To determine the biaxial strain in the (001) plane at which AlGaPN (Pmc2_1) attains an in-plane stress of 3.5 GPa, within 0.4 GPa, a series of PBEsol calculations was carried out in VASP 6.6.1. Calculations are available only at -1.5, -0.75, +0.75 and +1.5 %, so the search is confined to these settings.

Starting at +0.75 %, the calculation gives 1.9 GPa.

It is known that more stretching needs more tensile stress. As the result so far was too low, the search continued with +1.5 %, yielding 3.6 GPa.

This lies within the tolerance, and the search ended there.

Interpolated between the runs, the setting for exactly 3.5 GPa lies at about +1.456 %.